We looked for a crystal with a longitudinal speed of sound of 4.22 km/s, within 0.20 km/s, among 13 crystals of space group I4/mmm. Each candidate was calculated in turn with MACE-MPA-0 in MACE.

Previous calculations supplied the volume per atom of all candidates, which are set out in the following table.

| candidate | volume per atom (Å³) |
|---|---|
| NiCu2Pt | 12.7 |
| CoCu2 | 11.6 |
| Nb8Sn | 18.7 |
| LiNi8 | 11.0 |
| TiNb2CN2 | 10.7 |
| V7Ru | 13.5 |
| NiRu2 | 13.1 |
| Mn5Fe3 | 10.8 |
| Pb5Se4S | 29.7 |
| Zr3NbO8 | 11.2 |
| Pb4TeSe2S | 31.0 |
| Co2Ir | 12.3 |
| NbAs2 | 16.9 |

The selection was guided by earlier results for crystals of space group I4/mmm, in which the longitudinal speed of sound was mostly lower where the volume per atom was larger.

1. The search began with TiNb2CN2, which gave 7.62 km/s.
2. The result exceeded the target, and a candidate with a larger volume per atom was chosen, Pb5Se4S at 29.7 Å³. This gave 3.09 km/s.
3. The result fell short of the target, and a candidate with a smaller volume per atom was chosen, Nb8Sn at 18.7 Å³. This gave 5.02 km/s.

At this stage the search was ended, having found no crystal that met the requirement. The guiding rule, applied to the results so far, called for a volume per atom between 18.7 Å³ and 29.7 Å³. The untried candidates were examined and none lay within those bounds. Nb8Sn had given the nearest result, with 5.02 km/s.